Our aim is to find the biaxial strain in the plane normal to [001] at which BaAg2GeS4 (I-42m) has a pressure of 0.91 GPa, within 0.04 GPa. To this end we carry out a series of PBE calculations in the unnamed plane-wave code. The calculations, however, can be carried out only at -3, -2.25, -1.5 and −0.75 %, so any answer has to come from among these settings.

At −3 %, the first calculation gives a value of 1.17 GPa. So far the result is too high. Physics tells us that stretching a crystal lowers the pressure in it, and following that hint we move to −1.5 %, where the value comes out at 0.66 GPa. The straight line through the two most recent runs crosses the target at about −2.24 %. Taking the closest available setting, −2.25 %, we find 0.93 GPa. This meets the target of 0.91 GPa within the tolerance, which brings the search to an end.